### Tuning the mean nearest-neighbour distance of AlAgSe2 (I-42d) by share of Se replaced by S

The target is a mean nearest-neighbour distance of 2.39 Å for AlAgSe2 (I-42d), with a tolerance of 0.01 Å. We vary the share of Se replaced by S and compute each setting with rMS-RPBEl in VASP 6.6.1. The setup permits runs at 0, 25, 50, 75 and 100 %. No intermediate or further settings enter the calculation.

Starting at 100 %, we find 2.35 Å.
With the first setting at the edge of the range and its value too low, the search has only one direction to go. It proceeds to 75 %, which gives 2.37 Å.
A linear estimate from the last two runs places the target near 50 %. We run at 50 %, the closest setting available, and obtain 2.39 Å.
This is close enough to the target of 2.39 Å, and the protocol ends after three runs.